Finding a crystal with a given change in volume per atom among point defects in crystals that contain tungsten

The target is a change in volume per atom of 4.26 %, with a tolerance of 0.02 %, and the candidates are 8 point defects in crystals that contain tungsten. Their change in volume per atom is calculated one by one with MACE-MPA-0+D3(BJ) in MACE 0.3.16. For each candidate, the distance to the site's neighbours is already known from earlier calculations. These values are listed below.

```
candidate   crystal structure                      defect  mean distance to neighbours (Å)
WMoSe2S2                 P3m1   N-doped, cell of 24 atoms                             2.00
W3MoSe7S                 P3m1  Sb-doped, cell of 48 atoms                             2.74
W4Se7S                   P3m1  Mo-doped, cell of 36 atoms                             2.48
W2Te2SeS                 P3m1   P-doped, cell of 24 atoms                             2.41
W2Mo2Se3S5               P3m1                    11.1% Sb                             2.75
WMo2S6                     Cm  Fe-doped, cell of 27 atoms                             2.28
W2Mo2Se5S3               P3m1  Cr-doped, cell of 36 atoms                             2.39
WMoSeS3                    Cm                    16.7% Sb                             2.78
```

Earlier results suggest a useful rule for point defects in crystals that contain tungsten: where the distance to the site's neighbours is larger, the change in volume per atom is mostly larger as well. The search followed this rule in choosing candidates. As a starting point, Sb-doped W3MoSe7S is calculated, giving a change in volume per atom of 0.25 %. Since the result lies below the target, the next candidate should have a larger distance to the site's neighbours. This is WMoSeS3 with 16.7% Sb, with 2.78 Å, and its calculation gives 4.27 %. This value meets the target within the tolerance, so this crystal is the one being looked for.